I wanted to find the biaxial strain in the (001) plane at which Co2NiPtGe8 (C2/m) has a mean nearest-neighbour distance of 2.4255 Å (tolerance 0.0020 Å), so I ran VASP with r2SCAN at several settings. I can't choose the setting freely. The runs can be done at -0.8, 0, +0.8 and +1.6 % and at no other values.

I began with +0.8 %, which gave 2.4363 Å.
The value so far was too high. Since stretching a crystal usually moves its atoms apart, I knew which side to go to, and the next run at 0 % gave 2.4304 Å.
The last two runs, joined by a straight line, point to about -0.66 %. I went with -0.8 %, the closest I could do, which gave 2.4218 Å.
I could not find a setting within the tolerance. The target, 2.4255 Å, lies between what I got for -0.8 % and for 0 %, which are next to each other in the list. -0.8 % is closer, with 2.4218 Å, and linear interpolation suggests the target would be reached near -0.46 %.